**How the thickness of a film with (10-11) faces can bring Ti (P6/mmm) to a wanted density of states near the Fermi level**

At which thickness of a film with (10-11) faces does the density of states near the Fermi level of Ti (P6/mmm) come to 1.65 states/eV per atom, within 0.03 states/eV per atom? This question is answered here with r2SCAN calculations in the unnamed code. Only the settings 6.8, 11.4, 15.9 and 20.5 Å were available for the runs.

Starting at 20.5 Å, the calculation returns 1.06 states/eV per atom. A value below the target was obtained in the first run, which used a setting at one end of the range. The search is therefore continued on the one remaining side, with 11.4 Å. The result is 1.28 states/eV per atom. The previous step went the right way without getting far enough, and so the next run at 6.8 Å, further on, gives 1.63 states/eV per atom. This meets the target of 1.65 states/eV per atom within the tolerance, which brought the search to an end.